We ask at which biaxial strain in the (001) plane the volume per atom of Ba2TiSnO6 (P4/mmm) reaches 13.494 Å³, within 0.030 Å³. We answer this with PBEsol calculations in ABINIT. Calculations are available only at -1, 0, +1 and +2 %.

At -1 %, the first calculation yields 13.151 Å³. The current result is too low. It is known that stretching a crystal usually gives it more volume. This points to 0 %, which yields 13.329 Å³. Fitting a straight line to the last two points gives roughly +0.9 %. The nearest setting we can use is +1 %. It returns 13.512 Å³. The search is complete after three runs, as this result lies within the tolerance.